## Screening crystals that contain scandium for a target effective electron mass

The aim is to find, among 10 crystals that contain scandium, one with an effective electron mass of 2.08 mₑ, within 0.08 mₑ. We calculate the effective electron mass for one candidate at a time with PBEsol in Quantum ESPRESSO.

Earlier calculations have already provided the minimum direct gap for all candidates. They are:

```
candidate	structure	minimum direct gap (eV)
ScGaInN3	P3m1	1.8
ScV2GaO8	P-1	2.2
ScAl2B2N5	R3m	2.8
Sc2GaInO6	P-3m1	2.2
ScIn5N6	Cm	0.4
LaScSe3	P3m1	1.5
YScBN3	Imm2	0.8
YSc2InN4	P2/m	0.7
YScIn2N4	P3m1	0.8
ScAlAs2	P3m1	1.6
```

The choice is guided by earlier results for crystals that contain scandium, where the effective electron mass is mostly larger when the minimum direct gap is larger. The first candidate is YScIn2N4, with an effective electron mass of 0.15 mₑ. The result is below the target, so the next candidate should have a larger minimum direct gap. ScAl2B2N5, with 2.8 eV, comes out at 2.04 mₑ. That fits, so the search stops with this crystal.